### A screen of crystals that contain rhodium for a target minimum direct gap

Our target is a minimum direct gap of 1.137 eV, within 0.060 eV, among 8 crystals that contain rhodium. Candidates are calculated one at a time with r2SCAN in VASP 6.6.1. Before the calculations reported here, each structure was relaxed with PBEsol. The table below gives the mean atomic mass of each candidate, which is known beforehand.

| candidate | structure | mean atomic mass (u) |
|---|---|---|
| Rb2LiRhCl6 | P-3m1 | 49.3 |
| NaRhO2 | R-3m | 39.5 |
| TiMnRhGe | F-43m | 69.6 |
| CuRhO2 | R-3m | 49.6 |
| Li2ScRhO4 | P-3m1 | 28.2 |
| Rh2O3 | R-3c | 50.8 |
| Rh3O4 | Fd-3m | 53.2 |
| K2NaRhF6 | Fm-3m | 31.8 |

Among crystals that contain rhodium, a higher mean atomic mass has mostly gone together with a smaller minimum direct gap in earlier results. This trend guides which candidate we try next.

The search starts with CuRhO2, which gives 1.487 eV.

Since the value is too high, the next candidate should have a higher mean atomic mass. We chose Rh3O4, with 53.2 u, and found 0.644 eV.

Drawing a straight line through the last two points, we expect the target at a mean atomic mass of roughly 51.1 u. Rh2O3, at 50.8 u, is the nearest of those remaining and gives 1.219 eV.

At this point the search ends without a match. Going by the results so far and the rule that guided the search, the crystal we are looking for should have a mean atomic mass between 50.8 u and 53.2 u, yet none of the untried candidates falls in that range. The closest we came was Rh2O3, with 1.219 eV.